## Data for Li5TaO5 (C2/m): density against strain along [100] under uniaxial stress

Sought: the strain along [100] under uniaxial stress that gives Li5TaO5 (C2/m) a density of 4.643 g/cm³, within 0.005 g/cm³. All runs were made with rSCAN in VASP. No settings other than -1.6, -0.8, 0, +0.8 and +1.6 % were considered in the calculations.

First, a run at 0 % is performed, giving 4.617 g/cm³. The next run used −0.8 %, which gave 4.642 g/cm³. This setting was chosen on the side indicated by physics, since stretching a crystal usually lowers its density and the preceding value was too low. The target 4.643 g/cm³ is thereby reached within the tolerance, and no further runs were made.